Finding a crystal with a given density among crystals of space group R3

The goal is a density of 5.33 g/cm³, within 0.20 g/cm³, among 14 crystals of space group R3. Each candidate is calculated in turn, using MACE-MPA-0 in MACE 0.3.16.

Below, every candidate appears with its known mean atomic mass.

| candidate | mean atomic mass (u) |
|---|---|
| Al3InO6 | 29.18 |
| Mg2HfSiO6 | 35.12 |
| Ni3Si4Ge | 45.13 |
| ScMn2SbO6 | 37.26 |
| TiFe2BiO6 | 46.45 |
| Hf3Si3N8 | 52.27 |
| LaScAlBiO6 | 51.58 |
| Lu3GaO6 | 69.06 |
| AlGa3S6 | 42.85 |
| Ni4Si3Ge | 48.96 |
| Ta3CoW2Mo3 | 139.70 |
| LaLuSc2O6 | 49.98 |
| Li2Nb2Te3O3 | 63.05 |
| SrHfFe2O6 | 47.38 |

Among crystals of space group R3, a higher mean atomic mass has mostly gone with a higher density in earlier results, and the search uses this as a guide.

1. Starting from AlGa3S6, the calculated density is 3.84 g/cm³.
2. Since the result falls short, the next pick has a higher mean atomic mass: Li2Nb2Te3O3 at 63.05 u, yielding 5.42 g/cm³.

This crystal is the one sought, so the search ends after two runs.